This record asks which of 11 crystals of space group F-43m has a net spin moment per atom of 1.029 μB, to within 0.040 μB. The net spin moment per atom is calculated for one candidate at a time with PBE in GPAW 26.7.0. Values of mean nearest-neighbour distance from earlier calculations are listed for every candidate below.

```
candidate   mean nearest-neighbour distance (Å)
TiCrCo4                                    2.47
AlCu2Mo                                    2.62
AlCoNiRu                                   2.52
ZnFeCoSi                                   2.51
TiCoPtMo                                   2.64
MnCoNiPb                                   2.67
Cr4FeCuS8                                  2.31
MnInAgPd                                   2.82
CoNiRh4S8                                  2.24
CsTiTlAgF6                                 2.27
GaMo4Se8                                   2.47
```

The choice was guided by earlier results for crystals of space group F-43m: where the mean nearest-neighbour distance is larger, the net spin moment per atom is mostly larger as well.

The first candidate is CoNiRh4S8, with a net spin moment per atom of 0.077 μB.

To bring the value up, a candidate with a larger mean nearest-neighbour distance is needed. AlCu2Mo, whose mean nearest-neighbour distance is 2.62 Å, gives 0.356 μB.

As the result falls short of the target, the next candidate has a larger mean nearest-neighbour distance. MnInAgPd (2.82 Å) yields 1.019 μB.

This crystal is therefore the one sought, and the search ends here.